At which pressure does the mean nearest-neighbour distance of SrZrO3 (P4mm) reach 2.180 Å, within 0.001 Å? Calculations with PBE in GPAW answer this. Results can be obtained at 0, 3, 6 and 9 GPa only.

The search starts at 0 GPa. The result is 2.183 Å. So far the value is too high. It is known that pressure usually brings the atoms closer together. This points to 3 GPa as the next setting. The result is 2.179 Å. This is within the tolerance of the target. The search ends with two runs in total. Interpolated between the runs, the setting for exactly 2.180 Å is about 2.25 GPa.